Here we search among 8 crystals that contain niobium for one with a formation energy of −2.8931 eV/atom, within 0.0900 eV/atom. Each candidate is calculated in turn with r2SCAN in the unnamed plane-wave code.

The table below gives the mean nearest-neighbour distance for each candidate, as obtained in earlier calculations.

| candidate | structure | mean nearest-neighbour distance (Å) |
|---|---|---|
| SrNb2PbO6 | Fm-3m | 2.1917 |
| NbMoSiC | P-6m2 | 2.2841 |
| Ta2Nb3P5 | C2/m | 2.4862 |
| HfTa2NbN4 | Pmm2 | 2.2223 |
| K2TaNbO6 | Fm-3m | 2.1611 |
| TiNbCN | R3m | 2.1597 |
| Nb2PtIrW4 | Pm | 2.5782 |
| TaNb2P3 | Immm | 2.4918 |

For crystals that contain niobium, earlier results suggest that the formation energy is mostly higher where the mean nearest-neighbour distance is larger. We let this guide the search.

Our first choice is Nb2PtIrW4. Its formation energy is −0.1404 eV/atom. To bring the result down, we choose K2TaNbO6, whose mean nearest-neighbour distance is smaller at 2.1611 Å. The calculation gives −2.8470 eV/atom. Its value matches the target of −2.8931 eV/atom within the tolerance, so this is the crystal the search was meant to find.